**A search of crystals that contain aluminium for a given effective electron mass**

Given 10 crystals that contain aluminium, we look for one whose effective electron mass equals 0.41 mₑ within 0.01 mₑ, calculating candidates one by one with r2SCAN in VASP. For each candidate, the band gap from earlier calculations is:

| candidate | structure | band gap (eV) |
|---|---|---|
| AlGaCu2O4 | Imm2 | 1.804 |
| Al8As5P3 | Amm2 | 1.711 |
| YAlGaN3 | Imm2 | 1.984 |
| Al4GaSb2As3 | R3m | 0.428 |
| AlAgTe2 | P-4m2 | 1.056 |
| AlIn2Sb2P | I-4m2 | 0.607 |
| AlGa2SbAs2 | Cm | 0.995 |
| YAlO3 | P6_3/mmc | 4.367 |
| AlInAs2 | P3m1 | 1.077 |
| Al3Ga2BN6 | P31m | 3.936 |

For crystals that contain aluminium, earlier results indicate that the effective electron mass is mostly larger where the band gap is larger. The choice of candidates follows this trend.

A first calculation, for AlAgTe2, yields an effective electron mass of 0.14 mₑ. This is too low, so a crystal with a larger band gap is tried next: Al3Ga2BN6, whose band gap is 3.936 eV. It gives 0.30 mₑ. The result is below target, so a larger band gap is called for. YAlO3 has 4.367 eV and comes out at 0.41 mₑ. This is the required crystal. The search took three runs.